We have 9 films with (11-20) faces and want the one whose electron affinity is 3.018 eV, within 0.040 eV. Each candidate gets its own LDA calculation in GPAW 26.7.0, one after another. All crystal structures had been relaxed with r2SCAN before these calculations were run. From earlier calculations we already know the band gap of each candidate, which is listed here:

| candidate | crystal structure | film | band gap (eV) |
|---|---|---|---|
| MgCd2Te2Se(11-20) | P3m1 | 6.7 Å | 1.7 |
| Ga3AlAs4(11-20) | P3m1 | 6.0 Å | 0.9 |
| AlGa2AsP2(11-20) | P3m1 | 7.9 Å | 1.1 |
| MgO(11-20) | wurtzite | 6.6 Å | 3.0 |
| MgZnTe2(11-20) | R3m | 8.8 Å | 2.0 |
| GeSn2Te2Se(11-20) | P3m1 | 4.3 Å | 0.9 |
| AlGaSbAs(11-20) | R3m | 8.3 Å | 0.9 |
| CdSiTeC(11-20) | R3m | 5.8 Å | 0.7 |
| Si5Sn(11-20) | P3m1 | 7.9 Å, H-capped | 1.1 |

We lean on earlier results for films with (11-20) faces here, which show that those with a larger band gap mostly have a smaller electron affinity.

1. We start with AlGa2AsP2(11-20), and its electron affinity comes out as 4.401 eV.
2. The value lies above the target. A crystal with a larger band gap should help, so MgO(11-20) (3.0 eV) is next, giving 2.990 eV.

This is the one we wanted, and the search ends after two runs.